# Searching crystals that contain iodine for a target minimum direct gap

Target: a minimum direct gap of 1.011 eV ± 0.050 eV, among 9 crystals that contain iodine. Each minimum direct gap is calculated individually with PBEsol in the unnamed plane-wave code.

Previous calculations provide the formation energy of every candidate, as listed below.

| candidate | formation energy (eV/atom) |
|---|---|
| Cs4ZrHfI12 (R-3m) | -1.4735 |
| SnPI (Cm) | -0.0835 |
| LiCuIBr (P3m1) | -0.9309 |
| Y2I2NCl (P-4m2) | -1.1770 |
| PtI2 (P2_1/c) | -0.3501 |
| InPbI3 (Cmcm) | -0.7162 |
| FeAsI (Pmn2_1) | -0.1225 |
| AgAuI2 (P3m1) | -0.1876 |
| Cs2Ag4IBrCl4 (Pm) | -0.9668 |

For crystals that contain iodine, earlier results link a higher formation energy to a smaller minimum direct gap in most cases. This trend guides which candidate is tried next.

The search begins with Cs4ZrHfI12, whose minimum direct gap is 1.748 eV.

Since the value is too high, we choose LiCuIBr, whose formation energy is higher at -0.9309 eV/atom. The result is 1.724 eV.

Above the target, so the search turns to a higher formation energy. PtI2, at -0.3501 eV/atom, yields 0.999 eV.

It is the crystal that was looked for, found after three runs.